## Searching for a wanted elastic constant C12 across crystals that contain scandium

Among 13 crystals that contain scandium, we look for one whose elastic constant C12 comes to 106 GPa, allowing 4 GPa either way. We calculate the elastic constant C12 with MACE-MPA-0 in MACE 0.3.16, one crystal at a time.

The table below lists the volume per atom of each candidate, known from earlier calculations.

| candidate | structure | volume per atom (Å³) |
|---|---|---|
| Y2ScGaN4 | R-3m | 12.59 |
| ScVMnCo | P4mm | 13.56 |
| LuScAl2O6 | Fm-3m | 9.70 |
| ScSb | rock salt | 25.56 |
| Sc2ZnO4 | spinel | 12.25 |
| Sc2TiAlO6 | R32 | 11.69 |
| YScIn2N4 | R-3m | 13.06 |
| La2ScGaO6 | R-3 | 12.77 |
| ScTaCd2O6 | P4/mmm | 13.23 |
| ScNi4N5 | P4/mmm | 13.87 |
| ScInN2 | P-3m1 | 12.28 |
| LuSc2AlO6 | R3 | 11.40 |
| ScAlGaN3 | P3m1 | 9.94 |

Earlier results for crystals that contain scandium show that those with a larger volume per atom mostly have a lower elastic constant C12. We can use this to guide our choice among the candidates.

We start with LuSc2AlO6, whose elastic constant C12 comes out as 145 GPa.

To bring the value down, a crystal with a larger volume per atom is needed. ScNi4N5, with a volume per atom of 13.87 Å³, gives 108 GPa.

This lies close enough to 106 GPa, so the search ends with this crystal after two runs.